Search over biaxial strain in the (0001) plane for a chosen volume per atom in Cd4HgSe5 (P3m1)

The aim is to find the biaxial strain in the (0001) plane at which the volume per atom of Cd4HgSe5 (P3m1) reaches 30.42 Å³, to within 0.04 Å³. The volume per atom is calculated with CHGNet 0.3.0 in the chgnet package. Calculations are available only at the following settings: -1.2, 0, +1.2 and +2.4 %.

The search begins at 0 %, which gives 30.13 Å³. Because stretching a crystal usually gives it more volume, a value that is too low points the search towards +2.4 %, where the result is 30.73 Å³. A straight line through the last two runs reaches the target at about +1.2 %. The nearest available setting is +1.2 %, which gives 30.42 Å³. That is close enough to 30.42 Å³, and no further runs are made. In total three runs were needed.